Goal: find which of 10 crystals of space group P6/mmm that contain nickel has a formation energy of -0.115 eV/atom, within 0.010 eV/atom. The formation energy is calculated for one candidate at a time with PBE in VASP. The candidates, with mean nearest-neighbour distance as known from earlier calculations:

| candidate | mean nearest-neighbour distance (Å) |
|---|---|
| KNi2Hg9 | 2.873 |
| ScNi5 | 2.447 |
| Ni6MoSi6 | 2.376 |
| LuNi5 | 2.483 |
| InNi | 2.652 |
| LaNi5 | 2.531 |
| CaNi5 | 2.501 |
| LaNi3Pb2 | 2.780 |
| CaZrNi10 | 2.474 |
| FeNiSn2 | 2.650 |

Earlier results for crystals of space group P6/mmm that contain nickel show that those with a larger mean nearest-neighbour distance mostly have a higher formation energy. This guides the choice.

The first candidate is ScNi5. Its formation energy comes out as -0.287 eV/atom.

Since the value is too low, FeNiSn2 is tried next for its larger mean nearest-neighbour distance of 2.650 Å. It gives -0.114 eV/atom.

This is the crystal sought, and the search ends.